To find the biaxial strain in the (001) plane at which SrTe (rock salt) has a volume per atom of 36.7 Å³ (within 0.2 Å³), I ran a series of PBEsol calculations with VASP. The calculations can only be done at -1.5, 0, +1.5 and +3 %, not at values in between.

The search begins at 0 %, which gives 36.2 Å³.

Because stretching a crystal usually gives it more volume, a result that is too low points toward +1.5 %. Running that setting gives 37.1 Å³.

Since 0 % and +1.5 % are neighbours and their results fall on either side of 36.7 Å³, there is no setting left between them to try. Neither is within the tolerance, so the best we can report is +1.5 % with 37.1 Å³, along with a linear estimate of about +0.8 % for where the target would be reached.